The search covers 12 crystals that contain oxygen. Goal: a mean nearest-neighbour distance of 2.39 Å, within 0.02 Å. Each candidate is run separately with PBE+D3(BJ) in the unnamed plane-wave code.

Candidates with their known mean atomic mass:

| candidate | structure | mean atomic mass (u) |
|---|---|---|
| WMoS2O2 | P-6m2 | 63 |
| AsPO4 | Pnma | 28 |
| ZnO | P4_2/mnm | 41 |
| HgSO4 | Pmn2_1 | 49 |
| LiLaTiO4 | P4/nmm | 37 |
| V2O5 | Pmmn | 26 |
| SnPbO2 | I-4m2 | 89 |
| ZnCdSn2O4 | P4/nmm | 60 |
| ZrHf3O8 | I-42m | 63 |
| Bi4Se3O3 | C2 | 112 |
| CdMoTeO6 | P-42_1m | 48 |
| CrTeO6 | Pm | 34 |

The choice rests on earlier results for crystals that contain oxygen. There, the mean nearest-neighbour distance is mostly larger where the mean atomic mass is higher.

To begin, CdMoTeO6 was calculated. It gives 1.87 Å. Too low. A crystal with a higher mean atomic mass comes next: SnPbO2, at 89 u. It gives 2.24 Å. The last two points suggest, on a straight line, a mean atomic mass of about 106 u. With 112 u, Bi4Se3O3 is the closest remaining choice, giving 2.39 Å. That matches 2.39 Å within the tolerance, so this is the crystal.